# Dependence of the density of ZnO (zinc blende) on share of Zn replaced by Mg

For ZnO (zinc blende), we seek the share of Zn replaced by Mg giving a density of 2.77 g/cm³, with a tolerance of 0.10 g/cm³, from PBEsol calculations carried out in VASP 6.6.1. Calculations are available only at 0, 25, 50, 75 and 100 %.

At 50 %, the first calculation yields 4.26 g/cm³. With the value too high and only one point available, the direction is unclear. A second run at 100 % gives 2.80 g/cm³. The target of 2.77 g/cm³ is thus met within the tolerance, and the search stops here.